**Identifying one of the crystals of space group Cm with a specified formation energy**

The task is to find which of 10 crystals of space group Cm has a formation energy of −1.23 eV/atom, within 0.04 eV/atom. The formation energy is calculated for one candidate at a time with r2SCAN+D3(BJ) in GPAW 26.7.0.

From previous calculations, the following values of the mean nearest-neighbour distance are known for the candidates.

| candidate | mean nearest-neighbour distance (Å) |
|---|---|
| GaIn5Se6 | 2.5909 |
| WMoSeS3 | 2.4179 |
| Sb4Te5Se | 2.9485 |
| W2Se3S | 2.4641 |
| Be2BrCl3 | 2.0561 |
| ReWMo2S8 | 2.3881 |
| NbWTe2S2 | 2.5223 |
| Ga6TeSe5 | 2.4585 |
| Tl2Pt4Bi3I3 | 2.7555 |
| TiMoS4 | 2.4009 |

Earlier results for crystals of space group Cm show that those with a larger mean nearest-neighbour distance mostly have a higher formation energy. This trend guides the choice of candidates here.

The first calculation, for W2Se3S, yielded −0.72 eV/atom. As the value is too high, the search moved to a smaller mean nearest-neighbour distance, choosing Be2BrCl3 (2.0561 Å). The calculation gave −1.57 eV/atom. The value lies below the target. The next calculation was for ReWMo2S8, which has a larger mean nearest-neighbour distance (2.3881 Å), and the result was −0.90 eV/atom. After three runs, no crystal meeting the condition has been found. The results and the search rule together place the mean nearest-neighbour distance of the wanted crystal between 2.0561 Å and 2.3881 Å, a range that no remaining candidate occupies. Nearest to the target of −1.23 eV/atom was ReWMo2S8, with −0.90 eV/atom.